# Tuning the maximum zone-centre phonon frequency without LO shift of KNaAl2Te4 (I422) by strain along [001] under uniaxial stress

For KNaAl2Te4 (I422), the strain along [001] under uniaxial stress is sought that gives a maximum zone-centre phonon frequency without LO shift of 338.69 cm⁻¹ to within 0.90 cm⁻¹. Each setting is evaluated with r2SCAN in the unnamed code. Because the runs were restricted to -3, -1.5, 0, +1.5 and +3 %, intermediate settings are not considered here.

At +3 %, the initial calculation yields 333.72 cm⁻¹.

Because the opening run at the extreme end of the range already produced a value below the target, the search could move in one direction only. At +1.5 % the result was 338.51 cm⁻¹.

The result is close enough to the target value of 338.69 cm⁻¹, so the search ends after two runs.